Sought: a crystal among 11 crystals that contain lead whose volume per atom is 13.325 Å³, within 1.000 Å³. The volume per atom is obtained with revPBE in GPAW 26.7.0, for one candidate at a time. The following table gives the known mean atomic mass of each candidate.

\begin{tabular}{lrr}
\hline
candidate & structure & mean atomic mass (u) \\
\hline
MgPbSeS & R3m & 86 \\
BaLaPbPO6 & F-43m & 61 \\
PbTiO3 & cubic perovskite & 61 \\
GePb & zinc blende & 140 \\
Pb2TeSe & R-3m & 155 \\
Pb2TeSe & P3m1 & 155 \\
Pb4TeSe2S & I4/mmm & 143 \\
CsPbI3 & cubic perovskite & 144 \\
GePb3C2 & I-4m2 & 120 \\
Si2Ge2PbC & P3m1 & 70 \\
PbTiO3 & P4mm & 61 \\
\hline
\end{tabular}

For crystals that contain lead, earlier results indicate that the mean atomic mass and the volume per atom mostly rise together. Candidates were therefore chosen on this basis.

1. The calculation for the first candidate, Pb4TeSe2S, yields 31.451 Å³.
2. With the result too high, MgPbSeS is taken next, as its mean atomic mass of 86 u is lower. It gives 24.393 Å³.
3. Since the value is too high, a candidate with a lower mean atomic mass is chosen. BaLaPbPO6 (61 u) gives 14.262 Å³.

The target of 13.325 Å³ is matched within the tolerance by this crystal, and the search was closed after three runs.